A crystal with a bulk modulus of 148.4 GPa within 6.0 GPa is sought among 13 crystals that contain potassium. The calculations, performed one candidate at a time, employ MACE-MPA-0 in MACE.

For each candidate, the formation energy has been determined in earlier calculations. These values are collected below.

```
candidate  structure  formation energy (eV/atom)
K2TiSb2S6        P-3                      −0.856
KCa4AsO3       P-6m2                      −1.976
Rb2KAuO       P4/mmm                      −0.756
KLaHf2Se6     P4/mmm                      −1.370
KSrTaNbO6      F-43m                      −2.875
KCeTiO4       P4/nmm                      −3.091
KSn2BiO6        C2/m                      −1.572
KLaHf2O6        Pmm2                      −3.455
K2BrCl        P4/mmm                      −1.895
KNaTaNbO6       Pmmm                      −2.690
KLiNb2O6          R3                      −2.595
K2TlBi3S6       C2/m                      −0.690
KTi2AlO6        Amm2                      −2.905
```

For crystals that contain potassium, prior data suggest that the formation energy and the bulk modulus move in opposite directions: a higher formation energy mostly coincides with a lower bulk modulus. This relation is used to guide the search.

1. We begin with KTi2AlO6, for which the bulk modulus comes out as 76.2 GPa.
2. With the result too low, KLaHf2O6 is selected for its lower formation energy (−3.455 eV/atom). Its calculated value is 144.4 GPa.

This crystal is therefore the one sought, and the search ends after two runs.